### Target volume per atom of Ge3N4 (P6_3/m): scan over share of Ge replaced by Si

The aim was to find the share of Ge replaced by Si at which the volume per atom of Ge3N4 (P6_3/m) reached 10.7 Å³, within 0.1 Å³. This was answered with r2SCAN calculations in the unnamed plane-wave code. No runs were possible between or beyond the listed settings, which were 0, 33.3, 66.7, 83.3 and 100 %.

The run at 100 % came first and gave 10.4 Å³. After the first run at an extreme setting gave a value that was too low, the search was limited to settings on one side. The result for 83.3 % was 10.7 Å³. That met the target of 10.7 Å³ within the tolerance, so the search stopped.